We search for the pressure that brings the lattice parameter a of Hf2TiNb2C5 (I4mm) to 3.162 Å within 0.001 Å, using SCAN in VASP. Runs are available at 0, 2, 4, 6 and 8 GPa and at no other setting.

At 4 GPa, the first calculation yields 3.176 Å.

The value so far is too high. Since pressure usually shortens the lattice parameters, the search moves to 6 GPa, which gives 3.169 Å.

From the last two runs, a linear estimate puts the target at about 8.0 GPa. The run at 8 GPa, the nearest available setting, returns 3.162 Å.

The setting 8 GPa gives 3.162 Å and so meets the target. We stop after three runs.

The table that follows summarizes the runs above, ordered as we make them.

| pressure (GPa) | a (Å) |
|---|---|
| 4 | 3.176 |
| 6 | 3.169 |
| 8 | 3.162 |